Calculations with rev-vdW-DF2 in VASP 6.6.1 are used to find the pressure at which the maximum atomic spin moment of VMo3S8 (P-6m2) equals 0.65 μB to within 0.01 μB. Only the settings 0, 1.5, 3 and 4.5 GPa were available for the runs.

Starting at 1.5 GPa, the calculation gives 0.57 μB.

This is too low, and a single run does not show which way to go, so a second run is made at 0 GPa. It gives 0.65 μB.

This is within the tolerance, so the search ends here.